Searching among crystals of three elements for a chosen maximum zone-centre phonon frequency without LO shift

The question here is which of 10 crystals of three elements has a maximum zone-centre phonon frequency without LO shift of 604 cm⁻¹, to within 10 cm⁻¹. I calculated the maximum zone-centre phonon frequency without LO shift of the candidates one after another with rigid-ion Morse, using LAMMPS. From earlier calculations, I compiled the mean nearest-neighbour distance of all candidates, as listed below.

```
candidate            mean nearest-neighbour distance (Å)
Sc2Sn2O7 (C2/m)                                     1.95
Ba2MnO3 (C2/c)                                      2.26
MgTiO3 (I4/mcm)                                     1.98
Ti2Sn3O10 (P-42_1m)                                 1.99
Mg2Zn3O5 (R3m)                                      1.97
Mg4MnO5 (I4/mmm)                                    2.11
Sr6GeO8 (Fm-3m)                                     2.25
Mg5Zn2O7 (R-3m)                                     2.11
MgZn4O5 (P6_3mc)                                    1.97
BaCa3O4 (C2/m)                                      2.40
```

Within crystals of three elements, earlier calculations show that the maximum zone-centre phonon frequency without LO shift mostly moves against the mean nearest-neighbour distance, such that a larger mean nearest-neighbour distance means a lower maximum zone-centre phonon frequency without LO shift. The search followed this trend. I began with MgTiO3 and found a maximum zone-centre phonon frequency without LO shift of 945 cm⁻¹. With the result too high, I selected Ba2MnO3, which has a larger mean nearest-neighbour distance of 2.26 Å. It yielded 629 cm⁻¹. The value exceeds the target. I therefore chose a candidate with a larger mean nearest-neighbour distance, namely BaCa3O4 (2.40 Å), and obtained 527 cm⁻¹. The search did not yield a crystal with the target value of 604 cm⁻¹. From the trend in my results and the rule I followed, the mean nearest-neighbour distance of such a crystal should lie between 2.26 Å and 2.40 Å, but no candidate that I have not yet computed falls there. The closest was Ba2MnO3, with 629 cm⁻¹.